## Search over thickness of a film with (110) faces for a prescribed electron affinity of Ca4ZnO5 (I4/m)

The aim is to find the thickness of a film with (110) faces at which the electron affinity of Ca4ZnO5 (I4/m) reaches 1.38 eV, within 0.01 eV. This is determined by calculations with PBE in VASP 6.6.1. The set of admissible settings is restricted to 5.3, 10.6, 15.9 and 21.1 Å.

At 21.1 Å, the starting point, the calculation returns 1.31 eV. At the extreme setting used first, the computed value is too low. The remaining settings lie on a single side, and 10.6 Å is taken next. It gives 1.38 eV. This result is within the tolerance, and the search ends after two runs.